Finding the biaxial strain in the (001) plane that gives SnO (P4/nmm) a chosen in-plane stress

For SnO (P4/nmm), which biaxial strain in the (001) plane gives an in-plane stress of −1.5 GPa? Within 0.3 GPa is close enough. Calculations with PBE+D3(BJ) in VASP will tell. We can only run the calculations at -1.6, -0.8, +0.8 and +1.6 %.

At +1.6 %, the starting point, the value is 2.5 GPa.

The result so far is too high. Physics gives a guide here: more stretching needs more tensile stress. Following it, we choose −0.8 % and obtain −1.4 GPa. The result falls within the tolerance. No further runs are needed.